The minimum direct gap of MgZnO2 (Pm) is to be brought to 2.14 eV, within 0.01 eV, by adjusting the biaxial strain in the (001) plane. Each run is a PBE calculation in VASP 6.6.1. Only the settings -1, -0.5, 0, +0.5 and +1 % may be used for the runs.

The initial run is made at 0 % and gives 2.20 eV. Since the result is too high and its trend with the setting is not yet known, a further run follows at +1 %, with 2.14 eV. The result meets the target within the tolerance, and the search stops here, after two runs.